The aim was to find the biaxial strain in the (100) plane at which the minimum direct gap of Cu2SiSe3 (Cc) reached 1.200 eV, within 0.020 eV. Calculations with GLLB-SC in GPAW were used to answer this. These calculations started from structures that had already been relaxed with r2SCAN. The workflow allowed runs at 0, +1.5, +3 and +4.5 % and at no other settings.

Starting at 0 %, the calculated value was 1.308 eV. A value that was too high came from the first run, which had used the setting at the end of the range. The search therefore continued with +1.5 % on the only side left, and this run gave 1.191 eV. The result lay close enough to the target of 1.200 eV, so the search stopped here.